Among 15 crystals of three elements, a crystal with a formation energy of −2.07 eV/atom, within 0.10 eV/atom, is sought. Candidates are calculated one after another with vdW-DF-cx, using SIESTA. The table below lists the volume per atom of each candidate, as obtained in earlier calculations.

| candidate | volume per atom (Å³) |
|---|---|
| CaHfN2 (P4/nmm) | 15.60 |
| MnIrBr6 (C2/c) | 26.28 |
| NbAlO4 (P2_12_12) | 10.25 |
| LiLuCu2 (Heusler) | 16.21 |
| Pb4Bi2O (I4/mmm) | 29.39 |
| ZnSn2Te3 (P-3m1) | 29.17 |
| SnTeSe (P6_3mc) | 28.54 |
| VMoCl6 (P-31m) | 23.65 |
| WMoO6 (P4/mmm) | 13.89 |
| CaHfF6 (Fm-3m) | 19.39 |
| Cd6Se5S (P3m1) | 28.46 |
| AlInO3 (R-3c) | 10.12 |
| Sc3SbTe6 (R3m) | 30.34 |
| NbO2F (Amm2) | 15.22 |
| NiAuSn8 (C222) | 24.36 |

Earlier results show a trend for crystals of three elements: those with a larger volume per atom mostly have a higher formation energy. Candidates are chosen with this in mind. The first calculation concerns SnTeSe. Its formation energy comes out at −0.12 eV/atom. Because the result lies above the target, the choice falls on a crystal with a smaller volume per atom, namely CaHfN2 (15.60 Å³). The calculated value is −1.82 eV/atom. On a linear estimate from the last two results, the target corresponds to a volume per atom of about 13.70 Å³. The nearest remaining candidate is WMoO6, with 13.89 Å³. It gives −2.09 eV/atom. With this result inside the tolerance, the search identifies this crystal as the one sought.